Which pressure brings the lattice parameter b of H2SeO3 (P1) to 5.0854 Å? We accept results within 0.0020 Å. Each run is done with UPET at the PET-MAD-S 1.6+D3(BJ) level. The list of possible settings is fixed: 0, 2, 4 and 6 GPa. Runs at other settings are not possible.

The first run, at 0 GPa, gives 5.1017 Å.

The last result is too high. The relevant physics is that pressure usually shortens the lattice parameters. 2 GPa lies on the side this suggests. Its result is 5.0856 Å. This matches 5.0854 Å within the tolerance. No further runs are needed.